The strain along [0001] under uniaxial stress at which the density of YScInN3 (P3m1) reaches 6.420 g/cm³, within 0.007 g/cm³, is sought by calculations with PET-OMAD-S in UPET. Calculations can be carried out at -3, -2, -1 and 0 % and at no other settings.

The initial calculation is performed at 0 % and yields 6.367 g/cm³. Because stretching a crystal usually lowers its density, and the value so far is too low, the search was moved to -1 %. A value of 6.404 g/cm³ was found. The change was in the right direction but too small. A further step to -2 % is made and gives 6.440 g/cm³. No setting gives a result within the tolerance. The target of 6.420 g/cm³ lies between the results for the neighbouring settings -2 % and -1 %, but neither is close enough. The closest is -1 %, with 6.404 g/cm³. A straight line between the two results reaches 6.420 g/cm³ at about -1.4 %.